We search among 9 crystals of space group C2/m for a crystal with a band gap of 3.454 eV, within 0.100 eV. We calculate the band gap for one candidate at a time with PBE in GPAW 26.7.0. A preceding relaxation with PBEsol provides the crystal structures used here.

The following table gives the known mean atomic mass of each candidate.

| candidate | mean atomic mass (u) |
|---|---|
| Sr2PtSeO6 | 54.5 |
| TiTa2W | 148.4 |
| V2W3 | 130.7 |
| Al2Ga2SiO8 | 26.9 |
| Mg2ZnO3 | 27.0 |
| Al6Ga | 33.1 |
| LaTaPb2O6 | 83.0 |
| Ta5MoC6 | 89.4 |
| Cd4SiSnO8 | 51.7 |

The choice of candidates follows a trend seen in earlier results for crystals of space group C2/m. In these, a higher mean atomic mass usually comes with a smaller band gap.

The search begins with LaTaPb2O6, which yields 1.881 eV. This is too low, so we turn to a crystal with a lower mean atomic mass: Al6Ga, with a mean atomic mass of 33.1 u, gives 0.000 eV. Against expectation, the result for Al6Ga is further from the target, so the mean atomic mass gives only partial guidance. We keep searching. Since the result is too low, the next candidate has a lower mean atomic mass. Al2Ga2SiO8 (26.9 u) gives 3.470 eV. This crystal fulfils the criterion, which concludes the search.